This search looks through 11 crystals of space group Cm for a volume per atom of 14.4 Å³, within 0.7 Å³. I ran PBE calculations in VASP 6.6.1 for one candidate after another.

For every candidate, the mean atomic mass was known beforehand. It is listed below.

| candidate | mean atomic mass (u) |
|---|---|
| MnCdS2 | 58 |
| Cd3Pb3Te3SeS2 | 124 |
| AlGaInSb2As | 88 |
| HfSiCN | 58 |
| AlGaIn2Sb4 | 102 |
| NbAsI | 98 |
| ScAlGaInSe6 | 73 |
| Mn3Al10Ga2 | 38 |
| Tl3SeS2N | 110 |
| MgSiO3 | 20 |
| NbVO5 | 32 |

Earlier results for crystals of space group Cm show that those with a higher mean atomic mass mostly have a larger volume per atom. I use this to guide the choice.

Starting candidate: MnCdS2, result 23.6 Å³.

The result is above the target. Next came NbVO5, with a lower mean atomic mass of 32 u, which gave 13.5 Å³.

From a straight line through the last two results, the target lies at a mean atomic mass of about 34 u. The run for Mn3Al10Ga2, the nearest remaining candidate at 38 u, gave 14.6 Å³.

That matches the target of 14.4 Å³ within the tolerance, so this is the crystal I was after.